The question is which of 13 crystals that contain silicon has a density of states at the Fermi level of 0.380 states/eV per atom, within 0.008 states/eV per atom. I calculate the density of states at the Fermi level for one candidate at a time with PBE in CP2K.

The table below lists the mean nearest-neighbour distance of each candidate, taken from earlier calculations.

```
candidate,structure,mean nearest-neighbour distance (Å)
ZrSiGe2,P3m1,2.495
FeCuSi4,R-3m,2.317
Ta2NbSi6,C222,2.584
NbSi2,Fddd,2.563
RuMoSi,P-62m,2.459
Si2Sn3C3,P3m1,2.081
NiSi2,fluorite,2.360
Si3C,P3m1,2.031
Si3C,R3m,2.031
LaInPtSi2,Pmm2,2.666
Ni2PdPtSi4,Pm,2.364
Si9Pb,R3m,2.390
PdPtSiGe,Pmn2_1,2.481
```

For crystals that contain silicon, earlier results show the mean nearest-neighbour distance and the density of states at the Fermi level mostly rising together: a larger mean nearest-neighbour distance, a higher density of states at the Fermi level. I choose the candidates with this in mind.

My first calculation is for NbSi2. It gives 0.326 states/eV per atom.

The value is below the target. I move to Ta2NbSi6, whose mean nearest-neighbour distance is larger (2.584 Å), and obtain 0.355 states/eV per atom.

Too low. The next candidate has a larger mean nearest-neighbour distance: LaInPtSi2 (2.666 Å). The result is 0.375 states/eV per atom.

This is the crystal sought. The search is complete.